We look for a crystal among 12 crystals of two elements with a Debye temperature of 1255.5 K. A deviation of up to 30.0 K is accepted. Each candidate is calculated separately with GPAW 26.7.0 at the PBEsol+D3(BJ) level.

The table below gives the known mean atomic mass of each candidate.

```
candidate,structure,mean atomic mass (u)
GaBi,zinc blende,139.35
ZnO,rock salt,40.69
Li2S,P6_3/mmc,15.31
Li2S,Pnma,15.31
Li2S,antifluorite,15.31
GaAs,wurtzite,72.32
LiH,rock salt,3.97
CaHg,CsCl type,120.33
MgO,rock salt,20.15
SrHg,CsCl type,144.11
BaHg,CsCl type,168.96
AlAs,wurtzite,50.95
```

In earlier results for crystals of two elements, candidates whose mean atomic mass is higher mostly have a Debye temperature that is lower. We rely on this when choosing.

The first candidate is SrHg. Its Debye temperature comes out as 169.8 K. Too low. We move to a lower mean atomic mass and try LiH (3.97 u). The result is 1260.1 K. This is the crystal the search was after. It took two runs to find it.